**Screening crystals that contain zirconium for a target minimum direct gap**

This workflow searches 11 crystals that contain zirconium for a minimum direct gap of 0.423 eV, accepting results within 0.040 eV. Each candidate is calculated in turn with GFN1-xTB in tblite. The candidates, with their known values of mean atomic mass, are as follows.

```
candidate  structure  mean atomic mass (u)
ZrSi3Ge3C       P3m1                 50.67
ZrTi3S8         C222                 40.94
ZrMoS5            Pm                 49.64
Zr3HfS8        P-42m                 59.05
ZrSi2N4       P2_1/m                 29.06
ZrSi3C4         P3m1                 27.94
ZrSi5C6           R3                 25.31
ZrS2          Pca2_1                 51.78
ZrSe2         Pca2_1                 83.06
ZrSi5N8           Pm                 24.55
ZrSe2       I4_1/amd                 83.06
```

Among crystals that contain zirconium, a higher mean atomic mass has mostly gone with a smaller minimum direct gap in earlier results. The search uses this to decide which candidate to try.

The calculation for ZrMoS5, the first candidate, yields a minimum direct gap of 0.544 eV.

Since the value is too high, ZrS2 is tried next because of its higher mean atomic mass of 51.78 u. Its result is 0.667 eV.

Against the rule of thumb, ZrS2 takes the value further from the target. Clearly the mean atomic mass is not all that matters, and the search goes on. As the value exceeds the target, a crystal with a higher mean atomic mass is chosen next. This is Zr3HfS8, at 59.05 u, and the result is 0.714 eV.

The rule of thumb fails for Zr3HfS8, whose result lies further from the target. The mean atomic mass alone does not decide the outcome, and the search carries on. As the value exceeds the target, a crystal with a higher mean atomic mass is chosen next. This is ZrSe2 (Pca2_1), at 83.06 u, and the result is 0.442 eV.

This crystal meets the target of 0.423 eV, which concludes the search after four runs.